The search covers 13 films with (010) faces. Target: a work function of 4.79 eV, within 0.03 eV. Each run is one LDA calculation in VASP for one candidate. Earlier calculations give the mean nearest-neighbour distance of each candidate:

```json
[
  {"candidate": "W3Mo(010)", "crystal structure": "Cmmm", "film": "4.4 Å", "mean nearest-neighbour distance (Å)": 2.5738},
  {"candidate": "TiVCo2Si2(010)", "crystal structure": "P2_1/m", "film": "5.4 Å", "mean nearest-neighbour distance (Å)": 2.2856},
  {"candidate": "VWO4(010)", "crystal structure": "Cmmm", "film": "13.5 Å", "mean nearest-neighbour distance (Å)": 1.8955},
  {"candidate": "ZrTiSi4(010)", "crystal structure": "Amm2", "film": "5.4 Å", "mean nearest-neighbour distance (Å)": 2.4953},
  {"candidate": "Na3Pb2(010)", "crystal structure": "Cmmm", "film": "5.3 Å", "mean nearest-neighbour distance (Å)": 3.1810},
  {"candidate": "TaV2W3(010)", "crystal structure": "Cmmm", "film": "4.4 Å", "mean nearest-neighbour distance (Å)": 2.5391},
  {"candidate": "NbWMo(010)", "crystal structure": "Fmm2", "film": "4.5 Å", "mean nearest-neighbour distance (Å)": 2.5810},
  {"candidate": "PdPtSi2(010)", "crystal structure": "P2_1/m", "film": "7.1 Å", "mean nearest-neighbour distance (Å)": 2.3679},
  {"candidate": "InSb(010)", "crystal structure": "–", "film": "9 Å, Sb at the surface", "mean nearest-neighbour distance (Å)": 2.9544},
  {"candidate": "FeCoNi(010)", "crystal structure": "Imm2", "film": "5.2 Å", "mean nearest-neighbour distance (Å)": 2.3948},
  {"candidate": "TaWSi(010)", "crystal structure": "–", "film": "9 Å, Ta at the surface", "mean nearest-neighbour distance (Å)": 2.5247},
  {"candidate": "CuAuSn2(010)", "crystal structure": "Pnnm", "film": "10.8 Å", "mean nearest-neighbour distance (Å)": 2.6198},
  {"candidate": "In3Bi2Sb(010)", "crystal structure": "–", "film": "9 Å, Bi at the surface", "mean nearest-neighbour distance (Å)": 3.0196}
]
```

Among films with (010) faces, earlier results link mean nearest-neighbour distance and work function: those with a larger mean nearest-neighbour distance mostly have a smaller work function. This helps us pick.

1. The first candidate is TaV2W3(010). Its work function comes out at 4.89 eV.
2. This is too high. So the next crystal should have a larger mean nearest-neighbour distance. We take NbWMo(010), with mean nearest-neighbour distance 2.5810 Å. It gives 4.77 eV.

So the search ends with this crystal, close enough to 4.79 eV.